The task is to find which of 9 films with (100) faces has an ionisation energy of 5.3 eV, within 0.1 eV. We calculate the ionisation energy one candidate at a time with revPBE+D3(BJ) in CP2K 2026.2. The crystal structures come from an earlier relaxation with PBEsol. Earlier calculations supply the band gap for every candidate. The table collects these values.

```
candidate         crystal structure    film  band gap (eV)
Si2GeC(100)                  Pmn2_1   8.5 Å           0.36
AlIn2BN4(100)                   I-4  11.4 Å           0.37
La2AlGaO6(100)                 I4/m   5.4 Å           3.45
Al2Ga2InAs5(100)              I-4m2   8.1 Å           1.01
SiGeO4(100)                  Pmn2_1   5.6 Å           2.83
Ga2InN3(100)                 Cmc2_1   9.9 Å           1.35
AlIn2Cu3O6(100)                C2/m  21.1 Å           0.22
Ga2O3(100)                     C2/m  11.9 Å           2.33
ZnGeN2(100)                  Pna2_1  13.6 Å           1.09
```

Earlier results show a trend within films with (100) faces. A larger band gap mostly comes with a higher ionisation energy, which points to the next candidate. First, Si2GeC(100) yields 4.7 eV. That is too low, so the next candidate has a larger band gap: ZnGeN2(100), at 1.09 eV. It gives 5.3 eV. This crystal meets the target of 5.3 eV, so the search ends after two runs.